The task is to find which of 9 crystals of space group P-43m has a minimum direct gap of 3.95 eV, within 0.10 eV. The minimum direct gap is calculated with optB88-vdW in VASP, one candidate at a time.

Earlier calculations give the mean nearest-neighbour distance of every candidate. These values are collected in the following table.

<table>
<tr><th>candidate</th><th>mean nearest-neighbour distance (Å)</th></tr>
<tr><td>Si3Ge5</td><td>2.446</td></tr>
<tr><td>B4PN3</td><td>1.670</td></tr>
<tr><td>Zn4TeSe3</td><td>2.515</td></tr>
<tr><td>Cu4ICl3</td><td>2.390</td></tr>
<tr><td>Hf3GeO8</td><td>1.966</td></tr>
<tr><td>Mg4TeSe3</td><td>2.621</td></tr>
<tr><td>Hf3SnO8</td><td>2.070</td></tr>
<tr><td>Cd4TeSe3</td><td>2.707</td></tr>
<tr><td>Hf3TiO8</td><td>2.002</td></tr>
</table>

In earlier results for crystals of space group P-43m, the crystals whose mean nearest-neighbour distance is larger mostly have a minimum direct gap that is smaller. This trend guides the choice.

Starting with Hf3GeO8, we find a minimum direct gap of 4.37 eV.

To bring the value down, we move to a larger mean nearest-neighbour distance and take Hf3SnO8, at 2.070 Å. The calculation gives 3.88 eV.

Its result lies within the tolerance of the target, so this is the crystal sought, found after two runs.